This search covers 12 crystals with the Heusler structure that contain palladium. The goal is a Fermi velocity of 12.8 ×10⁵ m/s within 0.3 ×10⁵ m/s, and we calculate candidates one at a time using LDA in SIESTA.

Below is the mean nearest-neighbour distance of each candidate, as found in earlier calculations.

| candidate | mean nearest-neighbour distance (Å) |
|---|---|
| LiGa2Pd | 2.612 |
| Li2AuPd | 2.542 |
| ScAlPd2 | 2.707 |
| Sc2ZnPd | 2.800 |
| Al2AuPd | 2.665 |
| LiAl2Pd | 2.598 |
| HfAlPd2 | 2.728 |
| Cu2PdSn | 2.636 |
| Mn2AuPd | 2.667 |
| Au2PdSn | 2.814 |
| LiPd2Ge | 2.577 |
| LiPd2Sn | 2.690 |

Among crystals with the Heusler structure that contain palladium, a larger mean nearest-neighbour distance has mostly gone with a lower Fermi velocity in earlier results. We use that to guide the choice.

The first candidate is Au2PdSn, and its Fermi velocity comes out as 7.6 ×10⁵ m/s.

That is too low, so a crystal with a smaller mean nearest-neighbour distance is next: Al2AuPd, whose mean nearest-neighbour distance is 2.665 Å. It gives 12.8 ×10⁵ m/s.

This is the crystal we were looking for, so the search stops here.